Among 10 crystals of three elements, we searched for one with a c-axis lattice thermal conductivity at 300 K of 34.14 W/(m K), within 1.00 W/(m K), calculating one candidate at a time with the unnamed code at the PBEsol level.

The following table collects the Debye temperatures of the candidates, which are known from earlier calculations.

| candidate | structure | elastic Debye temperature (K) |
|---|---|---|
| Hg4Te3Se | P-4m2 | 137.9 |
| Ga7Sb6As | R3m | 261.6 |
| AlGa4Sb5 | I-4m2 | 260.9 |
| Cu3SbTe4 | I-42m | 191.1 |
| AlGa4Sb5 | R3m | 260.6 |
| Ga2In5N7 | R3m | 407.5 |
| Ga5InSb6 | P3m1 | 238.3 |
| AlGa4P5 | R3m | 447.1 |
| Hg5Te4Se | R3m | 137.4 |
| Al6As5P | P3m1 | 393.2 |

Earlier results for crystals of three elements show that those with a higher Debye temperature mostly have a higher c-axis lattice thermal conductivity at 300 K. This guides the choice among the candidates.

For the first candidate, Ga5InSb6, the calculation gives 8.18 W/(m K).

With the result below the target, we turned to AlGa4P5, whose Debye temperature of 447.1 K is higher, and found 39.27 W/(m K).

A linear estimate from the last two results places the target near a Debye temperature of 412.6 K. The closest remaining candidate is Ga2In5N7, with 407.5 K. It gives 34.77 W/(m K).

This crystal is therefore the one that was looked for, and the search ends after three runs.